Dependence of the lattice parameter a of MgPbSeS (R3m) on share of Pb replaced by Sn

For MgPbSeS (R3m), the share of Pb replaced by Sn is varied until the lattice parameter a lies within 0.0030 Å of 6.9343 Å. The lattice parameter a at each setting is calculated with PBE in VASP 6.6.1. Runs are available only at 0, 33.3, 66.7 and 100 %.

Run 1 at 0 %: 6.9899 Å. With the first run at an end of the range and its result too high, the remaining candidates lie on one side. 66.7 % is run next and gives 6.9523 Å. A straight line through the last two runs reaches the target at about 99 %. The nearest available setting, 100 %, gives 6.9354 Å. The result matches the target of 6.9343 Å within the tolerance, so the search stops after three runs.

All runs are collected in the following table, in the order of calculation.

| share replaced (%) | a (Å) |
|---|---|
| 0 | 6.9899 |
| 66.7 | 6.9523 |
| 100 | 6.9354 |